At which strain along [010] under uniaxial stress does the mean nearest-neighbour distance of GaNi2As (Pmn2_1) come to 2.372 Å, within 0.001 Å? We answer this with PBE calculations in VASP. The search is limited to the settings -1, 0, +1 and +2 %.

The first run is at 0 %. It gives 2.368 Å. The value so far is too low. We know that stretching a crystal usually moves its atoms apart. The next setting is therefore +2 %. It gives 2.376 Å. From the last two runs, a straight line gives about +1.0 %. We take +1 %, the nearest setting. It returns 2.372 Å. This matches the target of 2.372 Å within the tolerance. The search ends after three runs.